To locate the share of Hg replaced by Cd giving a band gap of 0.617 eV (within 0.060 eV) for HgSe (zinc blende), a series of HSE06 calculations was run in VASP. These calculations were performed on structures previously relaxed with PBE. The grid of settings comprised 25, 50, 75 and 100 % only.

The search began at 100 %, where the value was 1.448 eV. The starting run was made at the end of the available range, and its value was too high. Only settings on one side were left, and 50 % was tried next. It gave 0.580 eV. This was within the tolerance, and the search ended. Interpolation between the runs placed exactly 0.617 eV at about 52.1 %.